## Selecting from crystals that contain sulfur by density of states near the Fermi level

The task is to find which of 14 crystals that contain sulfur has a density of states near the Fermi level of 0.199 states/eV per atom, within 0.020 states/eV per atom. The density of states near the Fermi level is calculated for one candidate at a time, with PBEsol in VASP.

Earlier calculations provide the volume per atom for each of the candidates, which we collect in the table below.

```
candidate	structure	volume per atom (Å³)
Cu2HgGeTeSeS2	Cm	22.320
NbSnS4	Cmmm	21.663
V2SiP2S2	P-6m2	15.977
CdCuS2	R3m	20.524
MgReS4	P2/m	17.364
ScP2S4I	P4/mmm	23.947
BaNa4CS	P-6m2	24.922
CdSn4Te3S2	I4mm	27.666
IrTeS	Cm	20.050
TiCrAgS4	P2/m	17.982
GaInS2	P4/mmm	19.744
NiCuSe2S2	P2/m	16.692
Cd2SnSeS2	Imm2	21.888
K2HgSnTe2S2	Fmm2	36.483
```

Among crystals that contain sulfur, a larger volume per atom has mostly gone together with a lower density of states near the Fermi level in earlier results. This trend, which we apply only within crystals that contain sulfur, guides our choice.

The first candidate is GaInS2, whose density of states near the Fermi level comes out at 0.357 states/eV per atom.

The result is too high, so we pick BaNa4CS, which has a larger volume per atom of 24.922 Å³. Its calculation gives 0.327 states/eV per atom.

Since the result is above the target, we turn to a crystal with a larger volume per atom, namely CdSn4Te3S2 (27.666 Å³). It gives 0.204 states/eV per atom.

This crystal satisfies the target of 0.199 states/eV per atom, which ends the search.